# Finding the share of Se replaced by S that gives Zn2AlAgSe4 (I-42m) a chosen formation energy

The question is which share of Se replaced by S gives Zn2AlAgSe4 (I-42m) a formation energy of -0.8012 eV/atom, with a tolerance of 0.0090 eV/atom. Runs with PET-MAD-S 1.6 in UPET settle it. The setting must come from the list 0, 25, 50, 75 and 100 %, as these are the only values at which a run is possible.

A first calculation at 75 % returns -0.9195 eV/atom. Too low a value and only one run leave the direction open. A second calculation at 100 % returns -0.9666 eV/atom. Since the last change leads the wrong way, the next run goes to 50 % on the other side. It yields -0.8731 eV/atom. The last two runs, joined by a straight line, point to roughly 12 %. We choose 0 %, the nearest available setting, and find -0.7954 eV/atom. Here the result reaches the target of -0.8012 eV/atom within the tolerance, and the search ends.

The runs discussed so far are summarised in the following table, in chronological order.

| share replaced (%) | formation energy (eV/atom) |
|---|---|
| 75 | -0.9195 |
| 100 | -0.9666 |
| 50 | -0.8731 |
| 0 | -0.7954 |